We used UPET with PET-OMAD-S to work out which strain along [001] under uniaxial stress gave LiAl (Fd-3m) a minimum optical phonon frequency of 252.4 cm⁻¹, allowing 0.9 cm⁻¹ either way. Only the settings 0, +1, +2 and +3 % are admissible for the calculations.

To begin with we ran at 0 %, and the result was 270.4 cm⁻¹.

That first run, at the outermost setting, gave a value that was too high. Nothing lay past it, so we went the other way to +1 %, and the result was 264.4 cm⁻¹.

Going by a straight line through the two latest results, the target sat at roughly +3.0 %. The closest setting on offer was +3 %, which came out at 252.8 cm⁻¹.

This was close enough to 252.4 cm⁻¹, so no further runs were needed.